## Finding a crystal with a set maximum instantaneous d-shell moment among crystals that contain scandium

The question was which of 11 crystals that contain scandium has a maximum instantaneous d-shell moment of 1.4 μB, within 0.1 μB. We calculated the maximum instantaneous d-shell moment for one candidate at a time with PBEsol+DMFT in w2dynamics. The crystal structures had been relaxed with r2SCAN before these calculations. DMFT describes the paramagnet at 600 K. Values of maximum lasting d-shell moment for all candidates were available from earlier calculations:

| candidate | structure | max. lasting moment of a d shell (μB) |
|---|---|---|
| Sc7Ti | P-6m2 | 0.545 |
| ScMn3S4 | Pm-3m | 4.332 |
| ScRhTe | half-Heusler | 0.000 |
| ScMnS2 | P4/mmm | 4.131 |
| Sc3Al3Ga2Ru | P-62m | 0.050 |
| ScFeCo | Imma | 1.331 |
| ScPdP | half-Heusler | 0.000 |
| ScInPdPt | F-43m | 0.000 |
| ScNbC2 | R-3m | 0.057 |
| ScVN2 | R-3m | 0.501 |
| ScNiO3 | R-3c | 0.636 |

For crystals that contain scandium, earlier results indicated that the maximum instantaneous d-shell moment is mostly larger where the maximum lasting d-shell moment is larger. The choice was guided by this.

The first candidate was ScMn3S4, and its maximum instantaneous d-shell moment came out as 4.4 μB. Since the result was too high, we chose ScVN2, with a smaller maximum lasting d-shell moment (0.501 μB). Its result was 1.8 μB. The value was above the target. We moved to a smaller maximum lasting d-shell moment and took ScPdP (0.000 μB), which gave 0.8 μB. Joining the last two results by a straight line gave a maximum lasting d-shell moment of about 0.301 μB. We took ScNbC2, the nearest remaining candidate at 0.057 μB, and got 1.6 μB. Too high. The next candidate, Sc3Al3Ga2Ru, had a smaller maximum lasting d-shell moment of 0.050 μB and came out at 1.4 μB. This crystal met 1.4 μB, which ended the search after five runs.